The aim is to find the thickness of a film with (11-20) faces at which AlInAs2 (P3m1) has a band gap of 1.56 eV (tolerance 0.06 eV). Calculations were run with HLE16 in VASP 6.6.1. Geometry relaxation was done separately with HSE06, and the resulting structures were used as they stood. The available settings are limited to 4.1, 8.3, 12.4 and 16.6 Å.

The search begins at 8.3 Å, which yields 1.91 eV.

This is too high, and a single run does not show which direction to take, so a second run is made at 16.6 Å. It gives 1.36 eV.

With 8.3 Å and 16.6 Å on either side of the target, 12.4 Å is chosen in between, yielding 1.55 eV.

The result falls within the tolerance, which completes the search.